For PtSnSe2S2 (P3m1), I searched for the shear strain between [11-20] and [0001] that gives a mean nearest-neighbour distance of 2.538 Å within 0.001 Å, using PBE+D3(BJ) in GPAW 26.7.0. The setting can only take the values 0, +1.12, +2.25 and +3.38 %.

I began at 0 % and got 2.545 Å. Too high at the extreme setting means the remaining settings are all on one side. The next run uses +1.12 % and returns 2.543 Å.

The last two runs, joined by a straight line, reach the target at roughly +3.9 %. At +3.38 %, the nearest possible setting, the result is 2.537 Å. That is within the tolerance of the target, so the search stops here after three runs.